Here we search 9 crystals that contain iron for one with an effective electron mass of 0.966 mₑ, with a tolerance of 0.020 mₑ. Each step is an LDA calculation in GPAW 26.7.0 for a single candidate.

Here is the band gap for each candidate, as found in earlier calculations.

<table>
<tr><th>candidate</th><th>structure</th><th>band gap (eV)</th></tr>
<tr><td>Mg2FeH6</td><td>Fm-3m</td><td>1.792</td></tr>
<tr><td>FeAsS</td><td>P2_1/c</td><td>0.820</td></tr>
<tr><td>Sr2FeH6</td><td>Fm-3m</td><td>1.113</td></tr>
<tr><td>FeS2</td><td>Pnnm</td><td>0.901</td></tr>
<tr><td>FeP2</td><td>Pnnm</td><td>0.385</td></tr>
<tr><td>BaCaFeH6</td><td>F-43m</td><td>1.084</td></tr>
<tr><td>BaSrFeH6</td><td>F-43m</td><td>0.989</td></tr>
<tr><td>BaMgFeH6</td><td>F-43m</td><td>1.327</td></tr>
<tr><td>BaCdFeH6</td><td>F-43m</td><td>1.446</td></tr>
</table>

When we look at earlier results for crystals that contain iron, a larger band gap tends to go with a smaller effective electron mass. That gives us a sensible way to choose.

1. To begin, we take BaCaFeH6, which gives 1.267 mₑ.
2. Too high. The next candidate should have a larger band gap, so we take BaCdFeH6, at 1.446 eV, and get 0.992 mₑ.
3. The result is above the target. Following the rule of thumb, we move to a larger band gap and choose Mg2FeH6 (1.792 eV), which gives 0.852 mₑ.

The search is now finished, and it has not found the crystal we were after. From the rule behind the search and the values computed so far, the band gap should fall between 1.446 eV and 1.792 eV. Checking the remaining candidates shows that none of them is in this range. The nearest result came from BaCdFeH6, at 0.992 mₑ.